**The band gap of InAs (zinc blende) as a function of share of In replaced by Al**

In this example, runs with PW91 in GPAW are made at different settings of share of In replaced by Al until the band gap of InAs (zinc blende) lies within 0.080 eV of 1.157 eV. Only the settings 0, 50, 75 and 100 % can be computed.

The search starts at 50 %. The result there is 0.478 eV. This is too low. One run does not show which direction to take, so a second run is made at 75 %, giving 1.148 eV. Since this value is within the tolerance, no further run is needed. In total, the search took two runs.